**Searching films with (010) faces for one with a wanted ionisation energy**

You wanted to know which of the 16 films with (010) faces has an ionisation energy of 5.054 eV, within 0.100 eV. Since the ionisation energy has to be calculated for one candidate at a time, I ran them one after another with PBE in VASP 6.6.1.

From earlier calculations, the band gap of each candidate is already known, as the table below shows.

| candidate | crystal structure | film | band gap (eV) |
|---|---|---|---|
| Mg3Zn3Se5S(010) | Cm | 12.3 Å | 2.1 |
| Sc3AlInN5(010) | Imm2 | 9.0 Å | 1.2 |
| AlGaSbAs(010) | Cm | 8.4 Å | 1.0 |
| Ge2Sn2Te3Se(010) | Cm | 6.5 Å | 0.6 |
| TiSnO4(010) | Cmmm | 13.4 Å | 1.8 |
| GeSnO4(010) | P2_1/c | 9.4 Å | 1.5 |
| Al2Ga3SbAs4(010) | Imm2 | 4.1 Å | 1.1 |
| Zn3CdHg2Se6(010) | Cm | 12.7 Å | 0.9 |
| ZrTiO4(010) | Pc | 10.0 Å | 2.9 |
| Ga2Se3(010) | Cc | 18.0 Å | 1.2 |
| In4As2PN(010) | Cm | 10.3 Å | 0.5 |
| ZnCdO2(010) | Pmc2_1 | 12.1 Å | 0.5 |
| Ba3Cd2Sb4(010) | C2/m | 4.9 Å | 0.5 |
| Sn2Sb2Se5(010) | Cm | 8.9 Å | 0.2 |
| AlIn2SbP2(010) | Imm2 | 4.3 Å | 0.9 |
| Al4AsP3(010) | Cm | 7.9 Å | 1.3 |

Since earlier results for films with (010) faces show that a larger band gap mostly comes with a higher ionisation energy, I let this guide the choice.

To begin with I took Sn2Sb2Se5(010), which gave 4.671 eV.

This was too low, which called for a larger band gap. I chose In4As2PN(010) at 0.5 eV, and the result was 4.998 eV.

That matches 5.054 eV, so this crystal is the one the search was after.